**Finding the pressure that gives Al2PN (P3m1) a target volume per atom**

Target: a volume per atom of 14.020 Å³ ± 0.030 Å³ for Al2PN (P3m1). The setting varied is pressure, and each run is an LDA calculation in VASP. The available settings are limited to 0, 1.5, 3, 4.5 and 6 GPa.

The first run, at 0 GPa, gives 14.692 Å³. The current value is too high, and pressure lowers the volume per atom. The search therefore continued with 1.5 GPa, which produced 14.514 Å³. On a straight-line estimate the target falls at about 5.7 GPa, so the next run is at the nearest setting, 6 GPa. It gives 14.038 Å³. This meets the target within the tolerance, and the search finished after three runs.